Target: a mean nearest-neighbour distance of 2.3056 Å for TiS2 (rutile), give or take 0.0030 Å. The setting to find is the share of Ti replaced by V. Calculations are done with MACE-MPA-0 in MACE. The available settings are 0, 25, 50, 75 and 100 %. There are no runs at any other setting.

The first calculation, at 75 %, yields 2.3156 Å. Too high, and one run alone gives no direction. At 50 % the result is 2.3207 Å. That took us further off. On the other side, at 100 %, the result is 2.2987 Å. The results for 75 % and 100 %, two neighbouring settings, lie on either side of 2.3056 Å. Neither is within the tolerance. Closest is 100 %, at 2.2987 Å. Joining the two results with a straight line, the target is reached at about 90 %.

For reference, the runs just described, in the order they were carried out:

| share replaced (%) | mean nearest-neighbour distance (Å) |
|---|---|
| 75 | 2.3156 |
| 50 | 2.3207 |
| 100 | 2.2987 |